For ZrHfO4 (Pc), the strain along [010] under uniaxial stress is sought at which the minimum direct gap comes to 4.128 eV, with a tolerance of 0.005 eV. The runs are AM05 calculations performed in VASP. The available runs are restricted to -2, -1, 0, +1 and +2 %, and no intermediate settings can be computed.

The first run, at 0 %, gives 4.160 eV.
As the result is too high and its dependence on the setting is not yet known, a second run follows at −2 %, which yields 4.089 eV.
From a linear estimate based on the last two runs, the target lies at about −0.9 %. The next run is therefore made at −1 %, the nearest available setting, and gives 4.129 eV.
This value meets the target of 4.128 eV within the tolerance, and no further run is needed.